### Finding the strain along [110] under uniaxial stress that gives LaRhAs (I4_1md) the wanted volume per atom

The volume per atom of LaRhAs (I4_1md) depends on the strain along [110] under uniaxial stress. Target: 21.45 Å³, tolerance 0.02 Å³. Each run is a PBEsol calculation in VASP 6.6.1. The run grid is fixed at -1.5, 0, +1.5 and +3 %. Points between these settings cannot be run.

Run 1 at 0 % gives 21.38 Å³. It is known that stretching a crystal usually gives it more volume. The value is too low, so +1.5 % is the next setting. It gives 21.50 Å³. No setting meets the tolerance. The target 21.45 Å³ lies between the results for 0 % and +1.5 %, two neighbouring settings. Neither is close enough. The nearest is +1.5 %, with 21.50 Å³. A straight line between the two results reaches the target at about +0.9 %.